For LaCuO2 (R-3m), the biaxial strain in the (10-10) plane is sought at which the density comes to 5.33 g/cm³ (within 0.01 g/cm³). Calculations with r2SCAN+D4 in the unnamed code were used for this. Runs can only be performed at the following settings: -1.6, -0.8, 0, +0.8 and +1.6 %.

The initial run was done at 0 % and yields 5.42 g/cm³. The value so far is too high. Since stretching a crystal usually lowers its density, the next run uses +0.8 %, which gives 5.37 g/cm³.

From a straight line through the two most recent results, the target should be met near +1.44 %. The run was made at +1.6 %, the nearest possible setting, giving 5.33 g/cm³. With this, the tolerance is satisfied and the search was stopped.

All runs described above are listed below in the order in which they were carried out.

| strain (%) | density (g/cm³) |
|---|---|
| 0 | 5.42 |
| 0.8 | 5.37 |
| 1.6 | 5.33 |